Target: a volume per atom of 32.7 Å³ for KBr (rock salt), with a tolerance of 0.2 Å³. We vary the pressure and calculate each case with r2SCAN in VASP. The available runs are at 0, 1, 2 and 3 GPa only.

The first calculation is at 0 GPa, and it gives 36.1 Å³.

The value so far is too high. Since pressure lowers the volume per atom, the next setting to try is 2 GPa, and it gives 32.7 Å³.

That lands within the tolerance around the target 32.7 Å³, and we stop.